For Si (diamond), the biaxial strain in the (110) plane that brings the maximum zone-centre phonon frequency without LO shift to 501.2 cm⁻¹ within 0.7 cm⁻¹ was sought through calculations with PBE in GPAW. Results can be obtained at -1.5, -0.75, 0, +0.75 and +1.5 %, and at no other settings.

Initially, a value of 503.3 cm⁻¹ was obtained at 0 %. As the value was too high and the direction of change was not yet known, a second run was made at +1.5 %. It gave 495.9 cm⁻¹.

By a linear estimate, the target is reached at about +0.43 %. The run at the nearest setting, +0.75 %, yielded 499.6 cm⁻¹. The search was concluded without success. Neighbouring settings 0 % and +0.75 % give results on either side of 501.2 cm⁻¹, but outside the tolerance. A linear estimate puts the target at roughly +0.43 %, while the best available result is 499.6 cm⁻¹, for +0.75 %.